Identification of a crystal with a specified formation energy among crystals of space group Cmcm

The search concerns which of 14 crystals of space group Cmcm has a formation energy of -0.5316 eV/atom to within 0.1000 eV/atom. Candidates are evaluated one by one using PBE in VASP 6.6.1.

Below, the candidates are given with the mean nearest-neighbour distance known from earlier calculations.

```
candidate  mean nearest-neighbour distance (Å)
TiSi2                                     2.50
KTaO3                                     2.04
Li2InN                                    2.12
ScAlGaN3                                  2.04
NaNbO3                                    2.09
SrCdTeO                                   2.52
Ca4BiSbO                                  2.72
CrBiO4                                    1.92
AlIn3Te4                                  2.88
CdCuAg                                    2.71
Na2AuSb                                   2.93
SrMg2                                     3.27
CuBF4                                     1.50
SrPbO3                                    2.28
```

In previous results for crystals of space group Cmcm, the mean nearest-neighbour distance and the formation energy tend to rise together, so a larger mean nearest-neighbour distance is taken to indicate a higher formation energy when candidates are selected.

1. For Ca4BiSbO, chosen as the starting candidate, the formation energy is found to be -1.5762 eV/atom.
2. The result lies below the target, and the next candidate is therefore SrMg2, whose mean nearest-neighbour distance is larger at 3.27 Å. A value of -0.0263 eV/atom is obtained.
3. A straight line through the last two results places the target at a mean nearest-neighbour distance of about 3.09 Å. Of the remaining candidates, Na2AuSb (2.93 Å) lies closest and gives -0.4617 eV/atom.

The target of -0.5316 eV/atom is thus met by this crystal, and no further candidates were examined.